The goal is a lattice parameter a of 3.8157 Å for WSnO5 (Pmm2), give or take 0.0020 Å. The question is what pressure gets there. We use PBEsol calculations in VASP to find out. Runs were possible at a fixed set of settings only. These were 0, 4, 8 and 12 GPa.

The first run is at 8 GPa. It gives 3.7791 Å.

It is known that pressure usually shortens the lattice parameters. With the value too low, the search turns to 0 GPa. The result there is 3.8149 Å. That is within the tolerance, and the search ends.